## Searching crystals of space group I4/mmm for a given volume per atom

Which of 12 crystals of space group I4/mmm has a volume per atom of 18.076 Å³, within 0.700 Å³? To answer this, the candidates are calculated one at a time with WC in GPAW. The mean atomic mass is already known for all candidates. It is given in the table below.

| candidate | mean atomic mass (u) |
|---|---|
| Cu2CN2 | 33.42 |
| Bi2SeO2 | 105.79 |
| TiTaAl2 | 70.70 |
| Cs2PdI6 | 125.96 |
| Na4Br2O | 38.25 |
| Ge3Te2Se | 92.01 |
| K4Br2O | 47.46 |
| Sn3Te2Se | 115.05 |
| TaAl2Cu | 74.61 |
| Sn | 118.71 |
| Pb3Te2Se | 159.30 |
| Sr2ZnN2 | 53.73 |

The choice is guided by earlier results. For crystals of space group I4/mmm, those with a higher mean atomic mass mostly show a larger volume per atom. The first candidate is TaAl2Cu. Its volume per atom comes out as 15.240 Å³. This lies below the target. A crystal with a higher mean atomic mass is tried next: Bi2SeO2, at 105.79 u. The result is 18.227 Å³. That matches the target. No further crystal needs to be checked.